Worked example: the biaxial strain in the (0001) plane at which LaMg2TaO6 (R-3) reaches a given density

We wish to know the biaxial strain in the (0001) plane at which the density of LaMg2TaO6 (R-3) comes to 6.19 g/cm³, give or take 0.02 g/cm³. Calculations with PBEsol, carried out in VASP 6.6.1, will settle the question. We are restricted to the settings -2, -1, 0, +1 and +2 %, since runs are possible at these and at no others.

Starting at 0 %, the result is 6.04 g/cm³.

Our value is too low at this stage. Since stretching a crystal usually lowers its density, the next setting to try is -2 %, and it gives 6.20 g/cm³.

This meets the target of 6.19 g/cm³ within the tolerance, and the search ends after two runs.